## Determination of the pressure at which AlGaIn2O6 (R3) attains a specified volume per atom

The aim is a volume per atom of 10.96 Å³ (tolerance 0.02 Å³) for AlGaIn2O6 (R3), to be reached by adjusting the pressure. All runs are carried out with CP2K at the PBE+D3 level. Calculations are available only at the settings 0, 2, 4, 6 and 8 GPa.

The search is begun at 0 GPa, where 11.18 Å³ is found. A value that is too high has been obtained up to this point. Given that pressure lowers the volume per atom, the next run is made at 4 GPa. The result is 10.95 Å³. With this result inside the tolerance, the search is complete after two runs. The exact target, 10.96 Å³, corresponds to about 3.83 GPa when the runs are interpolated.